Tuning the shortest interatomic distance of BP (zinc blende) by isotropic strain

BP (zinc blende), shortest interatomic distance. Want 2.025 Å, within 0.003 Å. Will scan isotropic strain. r2SCAN calculations in the unnamed plane-wave code. We can compute at 0, +0.5, +1, +1.5, +2, +2.5 and +3 % and at no other settings.

First run at 0 %: 1.964 Å. +0.5 % is next, because stretching the lattice lengthens the bonds and the value so far is too low. It gives 1.974 Å. From a straight line through the last two results: about +3.05 %. Nearest setting, +3 %, gives 2.023 Å. This is within the tolerance of the target. The search ends.